We search 16 crystals of space group P4/mmm for a Young's modulus of 181.2 GPa, within 10.0 GPa, running PBE in VASP 6.6.1 on a single candidate at each step. The following table lists the volume per atom for each candidate, taken from earlier calculations.

\begin{tabular}{lr}
\hline
candidate & volume per atom (Å³) \\
\hline
InBiN2 & 15.304 \\
BaCaSn2O6 & 14.038 \\
NiIr & 12.752 \\
Ca2ZnCdS4 & 21.325 \\
TaCo2Ir & 13.138 \\
Mg2CdAsCl3 & 22.872 \\
CsNaAu2 & 30.870 \\
VRuSi2 & 12.821 \\
SrHf2SnO6 & 14.156 \\
Mg2TeS & 22.509 \\
Al2NiCu & 12.682 \\
NbAlCo2 & 12.848 \\
CoPt & 13.489 \\
HfTiC2 & 11.472 \\
Al2RhRu & 13.491 \\
CuAgCl2 & 19.765 \\
\hline
\end{tabular}

Earlier results for crystals of space group P4/mmm show that those with a larger volume per atom mostly have a lower Young's modulus. This guides the choice of the next candidate.

We start with SrHf2SnO6, which gives 227.6 GPa. This is too high, so the next candidate has a larger volume per atom: InBiN2, at 15.304 Å³. It gives 181.6 GPa. This crystal matches the target of 181.2 GPa, so no further candidate is needed.